Which strain along [001] under uniaxial stress gives TaW (Cmmm) a Fermi velocity of 6.447 ×10⁵ m/s, allowing 0.020 ×10⁵ m/s? The answer comes from calculations with PBE, run in ABINIT 10.8.3. Runs can only be done at -2.25, -1.5, -0.75 and 0 %. Nothing in between is available.

The first run, at -0.75 %, gives 6.343 ×10⁵ m/s. The value is below the target. To find the direction, a second run is made at 0 %, giving 6.244 ×10⁵ m/s. A straight line through the last two runs reaches the target at about -1.54 %. The nearest available setting is -1.5 %, which gives 6.454 ×10⁵ m/s. That is close enough to the target of 6.447 ×10⁵ m/s, so the search stops here after three runs.

All runs from this section appear below in the order of calculation.

```
strain (%),mean Fermi velocity (×10⁵ m/s)
-0.75,6.343
0,6.244
-1.5,6.454
```